### Which share of S replaced by Te gives LaSO (Cmce) the wanted mean nearest-neighbour distance

At which share of S replaced by Te does the mean nearest-neighbour distance of LaSO (Cmce) reach 2.5326 Å, within 0.0200 Å? This is answered with PBE calculations in VASP. The accessible settings are limited to 0, 25, 50, 75 and 100 %, and no intermediate values can be run.

Starting at 75 %, the result is 2.4851 Å.

Too low so far. With only one run the direction is unknown, so 50 % is tried next and gives 2.4374 Å.

From a linear estimate through the last two runs, the target lies near 100 %. The run at 100 %, the closest available, gives 2.5760 Å.

Between the neighbouring settings 75 % and 100 % lies the target of 2.5326 Å, but neither result is within the tolerance. The nearest result belongs to 100 %, at 2.5760 Å. Interpolating linearly between the two gives about 88 % as the point where the target would be reached.

Below, each run described above appears in the sequence in which it was performed.

| share replaced (%) | mean nearest-neighbour distance (Å) |
|---|---|
| 75 | 2.4851 |
| 50 | 2.4374 |
| 100 | 2.5760 |